Finding the strain along [001] under uniaxial stress that gives Si5C (I-4m2) the wanted transverse strain

This part looks for the strain along [001] under uniaxial stress that gives Si5C (I-4m2) a transverse strain of 0.3 %, within 0.1 %. All runs use PET-MAD-S 1.6 in UPET. The settings we can compute are limited to -2, -1, +1 and +2 %.

To begin with, we calculate at +2 % and get -0.7 %.

The value so far is too low. Since a crystal that is stretched in one direction usually shrinks across it, the next setting to try is -1 %, which gave 0.3 %. The run at -1 % gives 0.3 %, which meets the target. The search took two runs.